The question is at which strain along [110] under uniaxial stress the density of Sr2TiO4 (I4/mmm) reaches 4.804 g/cm³, within 0.006 g/cm³. I answered it with PET-OMat-S calculations in UPET 0.3.1. Runs are restricted to the following settings: 0, +1.5, +3 and +4.5 %.

At 0 %, the first calculation gives 4.883 g/cm³.
So far the value is too high. The next setting follows from the fact that stretching a crystal usually lowers its density, which points to +1.5 %. Its result is 4.845 g/cm³.
The straight line through the two most recent points crosses the target at about +3.1 %. Running at +3 %, the nearest option, gives 4.807 g/cm³.
That meets the target of 4.804 g/cm³: at +3 % the value is 4.807 g/cm³, after three runs in total.